**The Fermi velocity of CoNiW2 (Pmmm) as a function of biaxial strain in the (001) plane**

We search for the biaxial strain in the (001) plane that brings the Fermi velocity of CoNiW2 (Pmmm) to 3.645 ×10⁵ m/s within 0.007 ×10⁵ m/s, using PBE in GPAW 26.7.0. Runs are available at 0, +0.75, +1.5 and +2.25 % and at no other setting.

At 0 %, the first calculation yields 3.735 ×10⁵ m/s. The opening run at the edge of the range returns a value above the target. That leaves settings on one side only, and +1.5 % comes next, with a result of 3.643 ×10⁵ m/s. The result lies within the tolerance, which ends the search after two runs.